We ask at which share of Cr replaced by W the mean nearest-neighbour distance of Cr (bcc) reaches 2.565 Å, within 0.010 Å. PBEsol calculations in VASP answer this. Calculations are available only at 0, 25, 50, 75 and 100 %.

At 25 %, the result is 2.523 Å. The result is too low. To find the direction, we run at 50 % and obtain 2.594 Å. No setting meets the tolerance. The target of 2.565 Å lies between the results for 25 % and 50 %, two neighbouring settings. The closer one is 50 %, with 2.594 Å. A straight line between the two results reaches the target near 40 %.